I wanted the strain along [100] under uniaxial stress at which MnAlGe (P4/nmm) has a transverse strain of 0.365 %, to within 0.040 %. To find it, I ran PBEsol in the unnamed plane-wave code. The only settings available for runs are -1, -0.5, +0.5 and +1 %.

I started at +0.5 %, which gives -0.177 %. The result so far is too low. Since a crystal that is stretched in one direction usually shrinks across it, I moved to -1 %, which gives 0.357 %. This meets the target of 0.365 % within the tolerance, and I stopped after two runs.